For SrAgAs (P6_3/mmc), we looked for the strain along [1-100] under uniaxial stress at which the mean nearest-neighbour distance was 2.7803 Å, give or take 0.0020 Å. We ran LDA in GPAW 26.7.0 at one setting after another. We restricted ourselves to -2.4, -1.2, 0, +1.2 and +2.4 %, because no calculations could be carried out at any other setting.

Our first run was at 0 %. It gave 2.8010 Å. We were too high at this stage. Since stretching a crystal usually moves its atoms apart, we moved to −2.4 %, on the side that should correct this. That run gave 2.7609 Å.

The last two runs defined a straight line, which met the target at about −1.2 %. We chose −1.2 % as the nearest setting, and it gave 2.7811 Å. This was within the tolerance, so the search stopped here.